This search examines 13 crystals of space group C2/m for a band gap of 6.0 eV, with a tolerance of 0.2 eV. Each candidate is calculated individually with HSEsol, using VASP. Prior to these calculations, all structures were relaxed with PBEsol. The candidates are listed below together with their mean atomic mass, which is known beforehand.

\begin{tabular}{lr}
\hline
candidate & mean atomic mass (u) \\
\hline
Li2HF & 8.5 \\
YSc6InN8 & 36.6 \\
Pb4Te2SeS & 149.4 \\
GeSn3O8 & 46.4 \\
BaSnP2O8 & 37.2 \\
Sc6InBiN8 & 44.1 \\
Mn5Se8 & 69.7 \\
MgHfTiO5 & 41.3 \\
Y2ScAlN4 & 38.2 \\
Y6ScGaN8 & 47.5 \\
Ti3GeO8 & 28.7 \\
AlInCu2O4 & 41.6 \\
V2Cd2O7 & 39.9 \\
\hline
\end{tabular}

Among crystals of space group C2/m, a higher mean atomic mass has in earlier results mostly gone with a smaller band gap, and the selection is guided accordingly.

The first calculation, for Sc6InBiN8, gives 0.0 eV.

Since the result is too low, the search moves to a lower mean atomic mass. The candidate Li2HF, whose mean atomic mass is 8.5 u, gives 6.1 eV.

This result matches the target within the tolerance, so the crystal is the one being looked for. The search required two runs.